The question addressed is at which biaxial strain in the (001) plane the mean nearest-neighbour distance of Al4N3F3 (C2) comes to 1.870 Å, within 0.001 Å. It is answered with r2SCAN calculations in VASP 6.6.1. No settings other than -2, -1, 0, +1 and +2 % can be used for runs.

A value of 1.863 Å results from the initial run at 0 %. The value obtained so far is too low. Since stretching a crystal usually moves its atoms apart, +1 % was run next, and 1.867 Å was obtained. A straight-line estimate through the last two points gives about +1.8 %. The nearest available setting is +2 %, and it yields 1.870 Å. This lies within the tolerance of the target, and the search is stopped here.